B6PN5 (R3): solving for the biaxial strain in the (0001) plane that yields a given band gap

At what biaxial strain in the (0001) plane does B6PN5 (R3) reach a band gap of 3.178 eV, to within 0.030 eV? To find out, we run PBE calculations in CP2K at several settings. Before these calculations, the crystal structures had been relaxed with PBEsol. You can choose from -3.6, -2.4, -1.2 and 0 %. Other settings cannot be run.

The first run, at 0 %, gives 3.692 eV. With the first run at the end of the range already too high, every remaining candidate lies on one side. The workflow picks -1.2 % and obtains 3.543 eV. A straight line through the last two runs reaches the target at about -4.1 %. The nearest available setting is -3.6 %, which gives 3.170 eV. The result falls within the tolerance, which completes the search.